The aim is to find the strain along [001] under uniaxial stress at which TiSi (Cmmm) has a uniaxial stress of -2.42 GPa, within 0.40 GPa. The runs were made with PBEsol in VASP. Only the settings -2, -1, +1 and +2 % are available for runs.

The result of the first run, at +2 %, is 3.49 GPa. Here the value is too high, and more stretching needs more tensile stress. This points to +1 % as the next setting, which yields 1.69 GPa.

A straight line through the last two runs reaches the target at about -1.3 %. The nearest available setting is -1 %, which gives -1.65 GPa. The result approached the target but fell short, so the search continues at -2 %, which gives -3.48 GPa. The search ends without a match. The target, -2.42 GPa, lies between the results of the neighbouring settings -2 % and -1 %, and both miss it by more than the tolerance. The nearest is -1 % at -1.65 GPa, and linear interpolation places the target near -1.4 %.